A target mean nearest-neighbour distance among crystals of space group P4/mmm

Which of these 8 crystals of space group P4/mmm has a mean nearest-neighbour distance of 2.600 Å, give or take 0.020 Å? We go through them one by one, computing the mean nearest-neighbour distance with r2SCAN+rVV10 in the unnamed code.

Here is the mean atomic mass for each candidate, known before we start:

```
candidate,mean atomic mass (u)
BaTi2PbO6,53.63
SrLaFe2O5,46.47
HgPb3O4,110.77
SrTi3O6,32.72
BaZr2PbO6,62.30
Ba6GaBiO2,113.47
BaHf2PbO6,79.75
BaZn4Si3,60.39
```

What guides the choice is a trend in earlier results for crystals of space group P4/mmm: where the mean atomic mass is higher, the mean nearest-neighbour distance is mostly larger too.

Beginning with BaHf2PbO6, we get a mean nearest-neighbour distance of 2.238 Å. Since that is too low, Ba6GaBiO2, with a higher mean atomic mass of 113.47 u, is next. Result: 2.918 Å. The result is too high, so a crystal with a lower mean atomic mass comes next: HgPb3O4, with a mean atomic mass of 110.77 u. It gives 2.369 Å. If you put the results up on the board next to the rule that guided the search, they say the mean atomic mass of the crystal we are looking for ought to lie between 110.77 u and 113.47 u. When we check the candidates we have not tried yet, though, none of them lands in that range. The nearest result was 2.369 Å, which came from HgPb3O4.